Which of 12 crystals that contain niobium has a formation energy of −0.2395 eV/atom, within 0.0500 eV/atom? The formation energy is calculated with PET-OMat-S in UPET, one candidate at a time.

We begin from earlier calculations, which give the following mean nearest-neighbour distance for the candidates.

```
candidate   structure  mean nearest-neighbour distance (Å)
TaNbCo6        P4/mmm                                 2.57
NbWCN          P4/mmm                                 2.20
Nb2CoCu            Pm                                 2.62
Nb2VRe           P2/m                                 2.73
Ti2Nb           P-3m1                                 2.88
Hf2Nb3N5         R-3m                                 2.23
Nb2GaC            R3m                                 2.36
NaLiNbSe2        P3m1                                 2.68
Nb6SiPb          Pm-3                                 2.62
Li4LaNbN4        P2/m                                 2.05
TiNb2N3         P-3m1                                 2.17
Ba2NbAlSe6     P4/mmm                                 2.74
```

For crystals that contain niobium, earlier results show that mean nearest-neighbour distance and formation energy mostly rise together: a larger mean nearest-neighbour distance usually means a higher formation energy. The choice follows from this. First, Nb2CoCu is calculated. The result is 0.0236 eV/atom. The value exceeds the target, which points to a crystal with a smaller mean nearest-neighbour distance. TaNbCo6 has 2.57 Å, and its calculation gives −0.1964 eV/atom. This crystal meets the target of −0.2395 eV/atom within the tolerance, so it is the one we wanted.